### The biaxial strain in the (0001) plane at which Al7Sb3As4 (R3m) reaches the target volume per atom

For Al7Sb3As4 (R3m), the volume per atom is to be brought to 24.344 Å³, within 0.090 Å³, by varying the biaxial strain in the (0001) plane. Calculations with MACE-MPA-0+D3(BJ) in MACE 0.3.16 supply the values. Calculations are available only at -4.5, -3, -1.5 and 0 %.

The first run, at −1.5 %, gives 24.618 Å³. So far the result is too high. It is known that stretching a crystal usually gives it more volume. The search therefore moves to −4.5 %, which gives 23.748 Å³.

By a linear estimate from the two most recent runs, the target lies at about −2.4 %. At −3 %, the nearest available setting, the result is 24.173 Å³. No setting meets the tolerance. The target of 24.344 Å³ lies between the results for −3 % and −1.5 %, which are neighbouring settings, but neither result is close enough. The closer is −3 %, with 24.173 Å³. A straight line between the two results reaches the target at about −2.4 %.